Target maximum atomic spin moment of MnFe3Co2 (P-3m1): scan over biaxial strain in the (10-10) plane

Calculations with LDA in SIESTA were run for MnFe3Co2 (P-3m1) to find the biaxial strain in the (10-10) plane giving a maximum atomic spin moment of 2.621 μB, within 0.004 μB. The geometries came from an earlier relaxation with PBEsol. Only the settings -1, 0, +1 and +2 % were accessible to the calculations.

A first run was made at 0 %. It gave 2.570 μB.

Because the value was too low and one run could not tell the direction, the next run was placed at +1 %. It gave 2.596 μB.

The last two runs, joined by a straight line, pointed to about +2.0 %. The next run was therefore made at +2 %, the nearest available setting, and gave 2.620 μB.

This met the requirement, and no further runs were made.

For reference, the runs described above are given below in the order in which they were performed.

| strain (%) | max. spin moment of an atom (μB) |
|---|---|
| 0 | 2.570 |
| 1 | 2.596 |
| 2 | 2.620 |